It was to be found which of 10 crystals that contain indium reaches a shear modulus of 36.70 GPa, within 2.00 GPa. For this, the candidates were calculated one at a time with SevenNet-0, using SevenNet. The table below gives the formation energy for each candidate, as obtained in earlier calculations.

```
candidate          formation energy (eV/atom)
GaIn5As5P (Cm)                        -0.2436
Sc6InN7 (C2/m)                        -1.6556
In2Ni3Pd (I4mm)                       -0.1211
AlGaInSb3 (P3m1)                      -0.1387
In3Sb2P (Imm2)                        -0.1224
MnAlInCu (P4mm)                       -0.0694
ScGa2InN4 (P-42m)                     -0.6068
Al3In5P8 (R3m)                        -0.3529
AlInS3 (R3c)                          -0.7409
In2SiGeO7 (Cm)                        -1.9728
```

The candidates were chosen with the help of earlier results for crystals that contain indium, in which a higher formation energy mostly goes together with a lower shear modulus. For GaIn5As5P, the first candidate, the shear modulus came out as 19.89 GPa. To bring the result up, AlInS3 was taken next, as its formation energy of -0.7409 eV/atom is lower. It gave 30.38 GPa. Too low a result was obtained, and the next candidate, Sc6InN7, was picked for its lower formation energy of -1.6556 eV/atom. Its result is 99.73 GPa. No crystal meeting the criteria was identified in three runs. A formation energy in the range -1.6556 eV/atom to -0.7409 eV/atom is indicated by the results and by the rule used for the search, but no candidate that has not yet been tried lies in that range. The best result, 30.38 GPa, was obtained for AlInS3.